This search aims to find the strain along [100] under uniaxial stress at which LiGaO2 (P4/mmm) attains a minimum direct gap of 0.460 eV, to within 0.005 eV, using PBE calculations in GPAW. Runs were possible at -3.6, -2.4, -1.2 and 0 % and at no other settings, which limits the question to these points.

At 0 %, the initial run gives 0.516 eV.

With the first run at a limit of the range and its value too high, the search could move in one direction only. It turned next to −1.2 %, and the result was 0.494 eV.

The straight line through the two latest points crosses the target at about −3.1 %, and the nearest available setting, −3.6 %, yields 0.409 eV.

Drawing a straight line through the last two results places the target near −2.2 %. The run at −2.4 %, the nearest possible setting, gives 0.459 eV.

This lies within the tolerance, so the search ends here.